Task for YZn (CsCl type): tune the strain along [001] under uniaxial stress until the mean nearest-neighbour distance hits 3.0410 Å, within 0.0007 Å. All runs use PBEsol in VASP 6.6.1. We can run the calculations only at -3, -1.5, 0, +1.5 and +3 %.

At 0 % the calculation returns 3.0482 Å. The current value is too high. Because stretching a crystal usually moves its atoms apart, the search continues with -1.5 % and gets 3.0445 Å. From the last two runs a straight line gives roughly -2.9 %. We take -3 % as the nearest setting. Result: 3.0411 Å. This meets the target of 3.0410 Å, so no further runs are needed.